**Selecting from crystals of space group F-43m that contain palladium by formation energy**

Among 8 crystals of space group F-43m that contain palladium, we look for a formation energy of −0.53 eV/atom, within 0.01 eV/atom. The formation energy of each candidate is calculated in turn, with PBEsol in CP2K. Before starting, it helps to look at what is already known. The volume per atom of each candidate has been calculated before and is given below.

| candidate | volume per atom (Å³) |
|---|---|
| Li2InPd | 15.87 |
| AlCuAgPd | 14.26 |
| LiMgAuPd | 15.70 |
| InCuAgPd | 15.91 |
| Li2GaPd | 13.66 |
| LiCdPdSn | 17.73 |
| Li2AlPd | 13.90 |
| LiMgHgPd | 16.80 |

Earlier results for crystals of space group F-43m that contain palladium suggest a trend: a larger volume per atom usually comes with a higher formation energy. The choice of candidates follows this trend.

We start with LiMgAuPd. Its formation energy is −0.50 eV/atom. To bring the result down, we pick a crystal with a smaller volume per atom, namely AlCuAgPd at 14.26 Å³. The calculation gives −0.35 eV/atom. With AlCuAgPd, the result moved away from the target although the volume per atom pointed the other way. We take this into account and go on. Since we are above the target, we move to a smaller volume per atom. The candidate is Li2GaPd (13.66 Å³), and it gives −0.53 eV/atom. With −0.53 eV/atom, Li2GaPd is within range of −0.53 eV/atom. The search took three runs.